**B2PN (Cm): adjusting strain along [001] under uniaxial stress to reach a chosen uniaxial stress**

The question here is which strain along [001] under uniaxial stress gives B2PN (Cm) a uniaxial stress of 5.294 GPa, within 1.000 GPa. We calculate the uniaxial stress with PBE+D3(BJ), using Quantum ESPRESSO. Only the settings -2.4, -1.2, +1.2 and +2.4 % are open to us for calculations.

We start at −2.4 % and obtain −9.505 GPa. So far the result is too low. We know that more stretching needs more tensile stress. This points to −1.2 %, which yields −4.770 GPa. A straight line through the last two runs reaches the target at about +1.4 %. The nearest available setting is +1.2 %, which gives 4.814 GPa. This lies within the tolerance of the target, so the search ends after three runs.